# Screening crystals of space group Cmmm for a chosen value of Young's modulus

The question is which of 15 crystals of space group Cmmm reaches a Young's modulus of 108.4 GPa within 9.0 GPa. Each candidate gets its own PBEsol calculation in VASP.

For reference, here is the mean nearest-neighbour distance of every candidate from earlier calculations.

| candidate | mean nearest-neighbour distance (Å) |
|---|---|
| NbBiO4 | 2.0352 |
| SrCaPd4P4 | 2.4925 |
| TiCo2Mo | 2.5742 |
| HfTa | 2.9118 |
| Si2GeSnO8 | 1.8250 |
| TaSbO4 | 2.0300 |
| Al3Cu | 2.7241 |
| CoCu3 | 2.4455 |
| TiMo | 2.6383 |
| ZrSiO4 | 1.8529 |
| Al3Cu5 | 2.4914 |
| Mg3PbSe2S2 | 2.6814 |
| ZrHfO4 | 2.0803 |
| TiTaAl6 | 2.6957 |
| BaSrHf2O6 | 2.2014 |

I rely on a trend seen in earlier results for crystals of space group Cmmm: those with a larger mean nearest-neighbour distance mostly have a lower Young's modulus. The first run, on SrCaPd4P4, gives 143.2 GPa. To bring the value down I go to a larger mean nearest-neighbour distance: TiMo at 2.6383 Å gives 127.3 GPa. The last two results define a straight line that reaches the target at a mean nearest-neighbour distance of about 2.8116 Å. Of the candidates not yet calculated, Al3Cu (2.7241 Å) is closest, and its result is 114.3 GPa. I stopped here, since this crystal fits the target of 108.4 GPa.